The question addressed by these PBEsol calculations in VASP 6.6.1 is at which strain along [100] under uniaxial stress the uniaxial stress of CuInS2 (P-4m2) equals 0.84 GPa, within a tolerance of 0.20 GPa. Runs can be performed at -2, -1, +1 and +2 %, and at no settings in between.

The search begins at −2 %, with a result of −1.62 GPa.

At this point the result is too low. It is known that more stretching needs more tensile stress. This points the search toward +1 %, where the value is 0.79 GPa.

This is within the tolerance of the target, so the search ends here.